**Selection among crystals that contain zinc by minimum direct gap**

Among 12 crystals that contain zinc, we seek one with a minimum direct gap of 1.10 eV within 0.10 eV. The minimum direct gap is calculated for one candidate at a time with LDA in SIESTA. The geometries used here were obtained from an earlier relaxation with PBE.

The table below lists the previously known mean atomic mass of each candidate.

| candidate | mean atomic mass (u) |
|---|---|
| HfZnF6 (Fm-3m) | 44.73 |
| Zn5TeSe4 (I-4m2) | 77.04 |
| ZnAl4CdO8 (F-43m) | 29.55 |
| ZnIn2O4 (spinel) | 51.29 |
| Mg6ZnO7 (R-3m) | 23.09 |
| ZnGa2Se4 (I-42m) | 74.39 |
| Zn3CdO4 (P-4m2) | 46.57 |
| MgZnCd2O4 (P3m1) | 47.31 |
| ZnCdSeS (R3m) | 72.21 |
| Zn8Te3Se4S (P3m1) | 78.36 |
| ZnSe (wurtzite) | 72.18 |
| ZnAlInO4 (R3m) | 38.74 |

The choice of the next candidate is informed by earlier results for crystals that contain zinc, in which the minimum direct gap tends to be smaller where the mean atomic mass is higher.

We begin with HfZnF6, for which the minimum direct gap comes out as 6.50 eV. The value lies above the target. The next candidate, Zn5TeSe4, has a higher mean atomic mass of 77.04 u and gives 0.83 eV. A linear estimate from the two most recent results suggests a mean atomic mass of approximately 75.50 u. The nearest remaining candidate is ZnGa2Se4, with 74.39 u, which yields 0.85 eV. With the result too low, ZnSe is selected for its lower mean atomic mass (72.18 u). Its calculated value is 1.15 eV. With this result, the desired crystal has been found after four runs in total.